### Searching among crystals of space group P3m1 for a set value of mean nearest-neighbour distance

We look for a crystal among 9 crystals of space group P3m1 whose mean nearest-neighbour distance is 2.478 Å, to within 0.020 Å. Each candidate is calculated in turn, using PBEsol in CP2K 2026.2. The following table gives the mean atomic mass of all candidates. These values were available before the search.

```
candidate   mean atomic mass (u)
ZnHgTeSe                     118
Si2Ge3C                       48
TiC                           30
Al6SbAs3P2                    48
AlAgO2                        42
Al3NiAg                       50
NiPtIr2                      160
Ge3Sn2C                       78
TaNbCN                        75
```

Within crystals of space group P3m1, the mean atomic masses and mean nearest-neighbour distances from earlier results mostly rise together. A higher mean atomic mass thus points to a larger mean nearest-neighbour distance. This guides which candidate is tried next.

The search begins with Al6SbAs3P2, which gives a mean nearest-neighbour distance of 2.453 Å. This is too low. A crystal with a higher mean atomic mass is next: Al3NiAg, with 50 u. It gives 2.483 Å. This is the crystal that was looked for. No further candidates need to be checked.